### Pressure needed for a chosen density in ZrHfSnSe6 (P3m1)

Question: at which pressure does the density of ZrHfSnSe6 (P3m1) come to 6.60 g/cm³, within 0.01 g/cm³? I answer it with PBEsol calculations in VASP. My choice is limited to 0, 0.5, 1 and 1.5 GPa.

First run, at 0 GPa: 6.53 g/cm³.

The value so far is too low. Since pressure raises the density, I moved to 0.5 GPa, which gave 6.58 g/cm³.

The last step went the right way, only not far enough. At 1 GPa the result is 6.65 g/cm³.

There is no setting to report. The target sits between the results for the adjacent settings 0.5 GPa and 1 GPa, and neither is close enough. Of the two, 0.5 GPa is closer (6.58 g/cm³). On a straight line between them, 6.60 g/cm³ corresponds to about 0.64 GPa.